Goal: among 13 crystals that contain gallium, find one with a band gap of 3.18 eV, within 0.10 eV. Band gap is calculated one candidate at a time with BEEF-vdW in VASP. Mean nearest-neighbour distance of the candidates, from earlier calculations:

```
candidate          structure  mean nearest-neighbour distance (Å)
GaAuS2                 I-42d                                2.388
Ga2SbP                Pmc2_1                                2.478
AlGaIn2P4              P-4m2                                2.450
Ga4SbP3               P6_3mc                                2.435
LaGaO3      cubic perovskite                                2.126
LuGaO3      cubic perovskite                                2.075
LiGaS2                 I-42d                                2.342
Ga2Fe2S5               P-3m1                                2.349
GaInP2                P4/mmm                                2.695
Ga4CoIr3               Im-3m                                2.628
AlGaIn2Te4             I-42m                                2.870
GaNi5As               P4/mmm                                2.411
GaInP2                 P-4m2                                2.456
```

Among crystals that contain gallium, earlier results link a larger mean nearest-neighbour distance to a smaller band gap in most cases. The search uses this to pick the next candidate.

The first crystal calculated is AlGaIn2Te4, with a band gap of 0.18 eV.

Result too low. Next candidate GaAuS2, mean nearest-neighbour distance 2.388 Å, smaller than before. Result 0.00 eV.

GaAuS2 breaks the rule of thumb. Other factors besides mean nearest-neighbour distance matter here. Result too low. Next candidate LuGaO3, mean nearest-neighbour distance 2.075 Å, smaller than before. Result 3.15 eV.

The result is close enough to 3.18 eV, so this crystal is the one. Search finished.